**Identifying a crystal with a target elastic constant C33 among crystals of space group P3m1 that contain phosphorus**

We sought, among 11 crystals of space group P3m1 that contain phosphorus, a crystal with an elastic constant C33 of 102.95 GPa to within 1.00 GPa. Candidates were calculated one after another with SevenNet-l3i5 using SevenNet. The formation energy of each candidate, known from earlier calculations, is listed in the following table.

| candidate | formation energy (eV/atom) |
|---|---|
| Ga6As5P | −0.36 |
| In3AsP2 | −0.23 |
| Ga2InAs2P | −0.29 |
| Al3As2P | −0.55 |
| In4AsP3 | −0.22 |
| Al2Ga4P3N3 | −0.35 |
| In6As5P | −0.23 |
| Al3SbAsP | −0.39 |
| Al6As5P | −0.53 |
| Ga3AsP2 | −0.39 |
| Ga3SbAsP | −0.26 |

Earlier results for crystals of space group P3m1 that contain phosphorus show that those with a higher formation energy mostly have a lower elastic constant C33. This trend was used to guide the choice among the candidates. The first candidate, Ga2InAs2P, gives an elastic constant C33 of 105.04 GPa. The value lies above the target. The next candidate, Ga3SbAsP, has a higher formation energy of −0.26 eV/atom and gives 102.28 GPa. This agrees with the target of 102.95 GPa within the tolerance, so this crystal is the one sought, identified after two runs.